The task in this entry is to find, among 14 crystals that contain chlorine, one whose effective electron mass is 0.710 mₑ within 0.040 mₑ. Each candidate is calculated separately with GLLB-SC in GPAW 26.7.0. The structures used here had been relaxed beforehand with r2SCAN, not with the method of the calculations themselves.

For each candidate, the table gives its band gap from earlier calculations.

\begin{tabular}{lrr}
\hline
candidate & structure & band gap (eV) \\
\hline
ZrBN2Cl & I-4m2 & 4.8 \\
Ba2TlPCl2 & P-6m2 & 2.0 \\
Sr2Cl2O & Cmmm & 7.2 \\
Cu4ICl3 & P-43m & 2.3 \\
PbClF & P4/nmm & 5.9 \\
Cs2AgSbCl6 & Fm-3m & 2.4 \\
PbBrCl & Cmmm & 4.5 \\
PbCl2 & Pnma & 6.3 \\
AuCl & I4\_1/amd & 3.2 \\
CsCu2Cl3 & Cmcm & 4.6 \\
Ba2NCl & R-3m & 2.8 \\
Cs2LiYCl6 & Fm-3m & 8.5 \\
CuCl & zinc blende & 2.5 \\
RbPbCl3 & cubic perovskite & 3.5 \\
\hline
\end{tabular}

For crystals that contain chlorine, earlier results show that a larger effective electron mass mostly comes with a larger band gap. This guides my choice among the candidates.

For PbClF, the first candidate, the result is 0.491 mₑ. The value falls short of the target. Next comes Sr2Cl2O, with a larger band gap of 7.2 eV, and it gives 0.540 mₑ. Since the result lies below the target, I choose a candidate with a larger band gap. It is Cs2LiYCl6 (8.5 eV), and the result is 1.287 mₑ. After three runs, I have not found a suitable crystal. The results and the search rule place the band gap of the wanted crystal between 7.2 eV and 8.5 eV, and no candidate left untried lies in that interval. The nearest value I obtained was 0.540 mₑ, for Sr2Cl2O.